### Adjusting biaxial strain in the (001) plane to reach a set strain normal to the plane in Sb2S3 (C2/m)

The question was which biaxial strain in the (001) plane gave Sb2S3 (C2/m) a strain normal to the plane of -3.33 %, within 0.40 %. It was answered with calculations using vdW-DF-C09 in SIESTA 5.4.2. Only the settings -3, -1.5, +1.5 and +3 % were available for the runs.

Starting at -3 %, the calculated value was 3.78 %. The current value was too high, and a crystal that is stretched in a plane usually gets thinner across it. Accordingly, +1.5 % was chosen as the next setting. Its run gave -1.65 %.

The last two runs, joined by a straight line, pointed to about +2.9 %. At +3 %, the closest available setting, the result was -3.25 %. This met the tolerance, and no further runs were needed. In total, three runs were made.